Screening of crystals of three elements for a given effective hole mass

From a set of 14 crystals of three elements, a crystal with an effective hole mass of 1.220 mₑ, within 0.060 mₑ, is to be found. For this, PBEsol calculations in the unnamed plane-wave code are carried out on one candidate after another.

Earlier calculations provide the minimum direct gap for every candidate. These values are given in the following table.

```json
[
  {"candidate": "Zn2TeSe", "structure": "R3m", "minimum direct gap (eV)": 0.5},
  {"candidate": "LiCu7O4", "structure": "C2/m", "minimum direct gap (eV)": 0.9},
  {"candidate": "TiSnO3", "structure": "P2_1/m", "minimum direct gap (eV)": 2.1},
  {"candidate": "Al5As2P3", "structure": "Imm2", "minimum direct gap (eV)": 1.2},
  {"candidate": "ZrSi5N8", "structure": "R-3m", "minimum direct gap (eV)": 1.5},
  {"candidate": "Na2GeO2", "structure": "P2_12_12_1", "minimum direct gap (eV)": 2.7},
  {"candidate": "CuAgBr2", "structure": "P3m1", "minimum direct gap (eV)": 0.3},
  {"candidate": "Zn4BeSe5", "structure": "I-4", "minimum direct gap (eV)": 1.7},
  {"candidate": "TiSiC2", "structure": "P6_3mc", "minimum direct gap (eV)": 1.0},
  {"candidate": "ZnPbS2", "structure": "P-4m2", "minimum direct gap (eV)": 1.5},
  {"candidate": "ZnBe3Se4", "structure": "P-43m", "minimum direct gap (eV)": 2.6},
  {"candidate": "HfGeO4", "structure": "Pmn2_1", "minimum direct gap (eV)": 2.1},
  {"candidate": "Tl3BiSe3", "structure": "R3m", "minimum direct gap (eV)": 0.7},
  {"candidate": "Ga2InP3", "structure": "I-4m2", "minimum direct gap (eV)": 1.1}
]
```

Earlier results show a trend for crystals of three elements: those with a larger minimum direct gap mostly have a larger effective hole mass. Candidates are chosen with this in mind.

The first candidate is Tl3BiSe3, with a calculated effective hole mass of 0.275 mₑ. This is below the target, so a crystal with a larger minimum direct gap is taken next. The choice is TiSnO3, whose minimum direct gap is 2.1 eV, and it gives 1.212 mₑ. This crystal is therefore the one sought, and the search ends here.